## Searching crystals of space group Pm that contain sulfur for a given density

Take 13 crystals of space group Pm that contain sulfur. We're looking for a density of 9.3 g/cm³, to within 0.2 g/cm³. We compute one candidate at a time, with PBE+D3(BJ) in VASP 6.6.1.

Here's the mean atomic mass of each candidate. That part is known already.

| candidate | mean atomic mass (u) |
|---|---|
| W3MoTe2Se4S2 | 106.9 |
| MoSeS | 69.0 |
| WMoTeSe2S | 99.6 |
| W2Mo2Se3S5 | 79.7 |
| NbW3Se3S5 | 86.8 |
| Re2W2TeSe3S4 | 102.7 |
| Sb8SeS11 | 70.3 |
| Hf2Sn2Se5S3 | 90.5 |
| Pt4Te3Se4S | 125.9 |
| VSnSe3S | 73.1 |
| Re4Te3S5 | 107.3 |
| W4Se7S | 110.0 |
| WMoSeS3 | 75.8 |

Earlier results on crystals of space group Pm that contain sulfur tell us something. Mean atomic masses and densities mostly rise together there. A higher mean atomic mass points to a higher density. That guides the search. Start with Hf2Sn2Se5S3. It comes out at 6.2 g/cm³. Below target. Next is Pt4Te3Se4S, whose mean atomic mass is higher, at 125.9 u. We get 9.9 g/cm³. That's above the target. We go for a lower mean atomic mass: W4Se7S, with 110.0 u. Result: 9.3 g/cm³. So this is the crystal we were looking for.